Setting the biaxial strain in the (0001) plane to obtain a target density for Si6GeSn2C7 (P3m1)

Using VASP 6.6.1 and LDA, we look for the biaxial strain in the (0001) plane at which the calculated density of Si6GeSn2C7 (P3m1) equals 4.523 g/cm³, allowing a deviation of 0.008 g/cm³. Only 0, +0.8, +1.6 and +2.4 % are available as settings for the runs, and any answer must be chosen from among them.

We begin with a run at 0 %, which gives 4.636 g/cm³.

Our current result is too high, and we know that stretching a crystal usually lowers its density. This tells us which side of the range to search, and the next run, with +1.6 %, gives 4.522 g/cm³.

The result is within the accepted tolerance, so we can stop.

An interpolation between the runs places the exact value of 4.523 g/cm³ at about +1.586 %.